Using SIESTA with WC, the ionisation energy is calculated for candidates from 13 films with (100) faces, one at a time, until one reaches 5.05 eV within 0.07 eV. The crystal structures were relaxed beforehand with PBEsol, a different method from the one used for the values here. Earlier calculations give the following values of band gap for the candidates.

| candidate | crystal structure | film | band gap (eV) |
|---|---|---|---|
| MgTaNbO6(100) | P-42_1m | 9.5 Å | 2.749 |
| PdSeS(100) | Pca2_1 | 5.8 Å | 0.720 |
| Na3LiAgBr2Cl3(100) | Imm2 | 7.9 Å | 2.565 |
| BiSbSe3(100) | Pnma | 11.6 Å | 0.951 |
| Y10S2O13(100) | – | 11 Å, S at the surface | 2.173 |
| Si5C(100) | Imm2 | 3.5 Å | 0.841 |
| MgSiO3(100) | C2/m | 10.3 Å | 3.091 |
| Y10Se2O13(100) | – | 11 Å, Se at the surface | 1.221 |
| AlB2N3(100) | I-4m2 | 5.4 Å | 1.941 |
| Hg5SeS4(100) | I-4m2 | 4.2 Å | 1.532 |
| Al5As3P2(100) | I-4m2 | 7.9 Å | 1.106 |
| SnPb2TeSe2(100) | Immm | 4.3 Å | 0.643 |
| Ga2InN3(100) | Cmc2_1 | 5.0 Å | 1.214 |

Among films with (100) faces, a larger band gap has mostly gone with a higher ionisation energy in earlier results. This trend is used to choose which candidate to try.

1. The first candidate is MgSiO3(100), whose ionisation energy comes out at 6.53 eV.
2. The result lies above the target. The next choice, Hg5SeS4(100), has a smaller band gap of 1.532 eV and gives 5.52 eV.
3. Linear estimate from the last two results: band gap about 0.807 eV. Closest remaining candidate: Si5C(100), at 0.841 eV. Result: 5.08 eV.

This crystal is therefore the one being looked for.